The aim here is a uniaxial stress of -7.596 GPa for TaW (Cmmm), accurate to 0.700 GPa, and the setting to vary is the strain along [100] under uniaxial stress. All runs use RPBE in Quantum ESPRESSO. It is worth stating the constraint explicitly: the only settings available for runs are -3, -1.5, +1.5 and +3 %.

We begin at -1.5 % and obtain -3.236 GPa.

The value so far is too high. Since more stretching needs more tensile stress, the next setting should lie on the side this indicates, and so we take -3 %, which gives -7.378 GPa.

That lies within the tolerance of the target, so the search ends here.